Searching among crystals of space group C2/m that contain molybdenum for a wanted formation energy

Our question: among 14 crystals of space group C2/m that contain molybdenum, which one has a formation energy of -0.37 eV/atom, to within 0.03 eV/atom? Each candidate is calculated separately with PBE in GPAW. The table below lists the mean nearest-neighbour distance of each candidate, taken from earlier calculations.

| candidate | mean nearest-neighbour distance (Å) |
|---|---|
| W3Mo4 | 2.740 |
| W7Mo | 2.752 |
| WMoSi2Ge2 | 2.651 |
| Nb2W2Mo | 2.768 |
| HfMo2SnS8 | 2.454 |
| TiAl6Mo | 2.697 |
| W5Mo2 | 2.747 |
| W3MoSi8 | 2.610 |
| Ti3Mo4 | 2.658 |
| W3Mo2 | 2.746 |
| TiMo2SnS8 | 2.439 |
| WMoSi4 | 2.611 |
| W2Mo | 2.748 |
| MoP2 | 2.402 |

For crystals of space group C2/m that contain molybdenum, earlier results suggest that a larger mean nearest-neighbour distance usually goes with a higher formation energy. This helps us decide which candidate to try.

First up is W3Mo2, for which we obtain 0.00 eV/atom. Too high. The next candidate should have a smaller mean nearest-neighbour distance, so we take W3MoSi8, at 2.610 Å, and get -0.37 eV/atom. This lies within the tolerance, so the search ends with this crystal.